Matching a set band gap for ZrSeS (single layer) by varying the biaxial strain in its plane

The aim is to find the biaxial strain in its plane at which the band gap of ZrSeS (single layer) reaches 0.926 eV, to within 0.020 eV. This is determined from calculations with PBEsol in VASP 6.6.1. Results can only be obtained for 0, +1, +2 and +3 %.

A first run at 0 % yields 0.567 eV. With the first result too low at an end of the range, only one side of the settings was left to try. Setting +2 % came next and yielded 0.815 eV.

On a linear estimate from the two latest runs, the target lies near +2.9 %. The nearest setting is +3 %, giving 0.928 eV. As this is within the tolerance around the target, the search ends.